Choosing among antimony-doped crystals to match a set substitution energy

Which of 11 antimony-doped crystals has a substitution energy of 5.903 eV, to within 0.200 eV? Calculations with MACE-MPA-0 in MACE, one candidate at a time, answer this. The distance to the site's neighbours of each candidate is already known from earlier calculations and is listed below.

\begin{tabular}{lrrr}
\hline
candidate & crystal structure & defect & mean distance to neighbours (Å) \\
\hline
SnGeSiC & R3m & Sb-doped, cell of 28 atoms & 2.3061 \\
NbMoCN & P3m1 & Sb-doped, cell of 36 atoms & 2.4187 \\
GeSn2Te4 & P-1 & Sb-doped, cell of 35 atoms & 3.0960 \\
SiO2 & P4\_12\_12 & Sb-doped, cell of 24 atoms & 1.9973 \\
La2PbS4 & I-42d & Sb-doped, cell of 28 atoms & 3.0928 \\
Mg2Ge & antifluorite & Sb-doped, cell of 24 atoms & 2.9343 \\
Ge3N4 & I-43d & Sb-doped, cell of 28 atoms & 2.0110 \\
TiZn2O4 & P4\_322 & Sb-doped, cell of 28 atoms & 2.0387 \\
SiGe & R-3m & Sb-doped, cell of 28 atoms & 2.6056 \\
Ag2S & Cmcm & Sb-doped, cell of 24 atoms & 2.8050 \\
KNaLi2Se2 & P4mm & Sb-doped, cell of 24 atoms & 2.8632 \\
\hline
\end{tabular}

Among antimony-doped crystals, a larger distance to the site's neighbours has mostly gone with a lower substitution energy in earlier results. We use this to choose the next candidate.

We start with Sb-doped Ag2S, which gives 0.783 eV. This is below the target, so we move to a crystal with a smaller distance to the site's neighbours, namely Sb-doped SiO2 (1.9973 Å), which gives 5.862 eV. That makes this the crystal we were after, and the search is complete.